**Searching crystals of space group P4/mmm that contain rhenium for the desired elastic constant C33**

The aim here is to find which of 10 crystals of space group P4/mmm that contain rhenium has an elastic constant C33 of 435.50 GPa within 10.00 GPa, calculating the elastic constant C33 with PET-OMat-S in UPET for one candidate at a time. Earlier calculations give the formation energy of every candidate, and these values are collected in the following table.

| candidate | formation energy (eV/atom) |
|---|---|
| GaAuRe2 | 0.494 |
| Re3W | 0.222 |
| Re5Mo3 | 0.158 |
| Cr3Re | 0.031 |
| GaCuRe2 | 0.448 |
| GaHgRe2 | 0.696 |
| ReW3 | 0.042 |
| NiPt2Re | 0.100 |
| LaZn2Re | 0.209 |
| Zn2AuRe | 0.102 |

Since earlier results for crystals of space group P4/mmm that contain rhenium mostly pair a higher formation energy with a lower elastic constant C33, candidates were chosen with this in mind.

The first candidate is Re3W, whose elastic constant C33 comes out as 377.56 GPa. As the result falls short of the target, Zn2AuRe, with a lower formation energy of 0.102 eV/atom, is calculated next and gives 187.02 GPa. That Zn2AuRe moves the result away from the target shows that the formation energy is not the only factor at work, and the search carries on. Since the result lies below the target, the next candidate has a lower formation energy. It is Cr3Re, at 0.031 eV/atom, and it gives 440.46 GPa. That matches 435.50 GPa within the tolerance, so this crystal is the one being looked for.